### Si3Ge4Sn2C (Imm2): finding the biaxial strain in the (001) plane that gives a chosen volume per atom

Goal: find the biaxial strain in the (001) plane at which Si3Ge4Sn2C (Imm2) has a volume per atom of 21.215 Å³ (±0.030 Å³). All runs used PBEsol in VASP. Runs are only available at -1, 0, +1 and +2 %.

I started at +2 % and got 21.664 Å³.

Since stretching a crystal usually gives it more volume and the value so far is too high, 0 % is the next setting to try. It gives 21.229 Å³.

Close enough to 21.215 Å³, so that ends the search after two runs.